Reaching a set mean nearest-neighbour distance in LiC (Immm) by varying the pressure

I looked for the pressure at which the mean nearest-neighbour distance of LiC (Immm) hits 1.6781 Å (tolerance 0.0020 Å), using PBEsol in GPAW. Runs are only available at 0, 2, 4 and 8 GPa.

First run at 0 GPa, result 1.7267 Å. Since pressure usually brings the atoms closer together and the value so far is too high, 4 GPa is the next setting to try. It gives 1.6994 Å. A straight line through the last two runs reaches the target at about 7.1 GPa. The nearest available setting is 8 GPa, which gives 1.6780 Å. Close enough to 1.6781 Å, so that ends the search after three runs.